This memo tracks a search: for NiPdPt2Si4 (Pm), what biaxial strain in the (001) plane brings the volume per atom to 14.25 Å³ within 0.02 Å³? Each run uses MACE-MPA-0 in MACE. We can run the calculations at -1.5, -0.75, 0, +0.75 and +1.5 % and at no other settings.

Our first run is at 0 %. It comes out at 14.34 Å³.

So far the result is too high. We know that stretching a crystal usually gives it more volume, so that points to −1.5 % as the next setting. It gives 14.14 Å³.

A straight line through the last two runs reaches the target at about −0.68 %. The nearest available setting is −0.75 %, which gives 14.24 Å³.

Close enough to the target of 14.25 Å³, so we are done after three runs.